Out of 10 films that contain cadmium, one with an electron affinity of 4.276 eV is sought, within 0.040 eV. Each candidate is calculated in turn with PBE+D3(BJ) in SIESTA 5.4.2.

The mean nearest-neighbour distance of each candidate is known from earlier calculations:

| candidate | crystal structure | film | mean nearest-neighbour distance (Å) |
|---|---|---|---|
| CdSe(11-20) | wurtzite | 4.3 Å | 2.62 |
| ZnCdTe2(11-20) | R3m | 4.5 Å | 2.67 |
| CdS(10-10) | wurtzite | 7.2 Å | 2.49 |
| Zn2Cd2TeS3(11-20) | – | 8 Å, Te at the surface | 2.41 |
| CdZnS2(11-20) | R3m | 8.0 Å | 2.37 |
| CdHgS2(11-20) | P3m1 | 8.4 Å | 2.52 |
| Cd2SeS(11-20) | P3m1 | 8.6 Å | 2.55 |
| ZnCdO2(11-20) | R3m | 5.0 Å | 1.98 |
| HgCdTe2(11-20) | R3m | 4.6 Å | 2.79 |
| MgCdSeS(11-20) | P3m1 | 16.7 Å | 2.49 |

In films that contain cadmium, as earlier results show, the electron affinity mostly falls as the mean nearest-neighbour distance rises: a larger mean nearest-neighbour distance goes with a smaller electron affinity. This guides the search.

HgCdTe2(11-20) is calculated first. The result is 3.243 eV. The result is below the target. A crystal with a smaller mean nearest-neighbour distance is next, CdZnS2(11-20) at 2.37 Å, and it gives 3.942 eV. The value lies below the target, so the next candidate needs a smaller mean nearest-neighbour distance. ZnCdO2(11-20), with 1.98 Å, gives 4.279 eV. The result meets the target value 4.276 eV. This crystal is the one sought, found after three runs.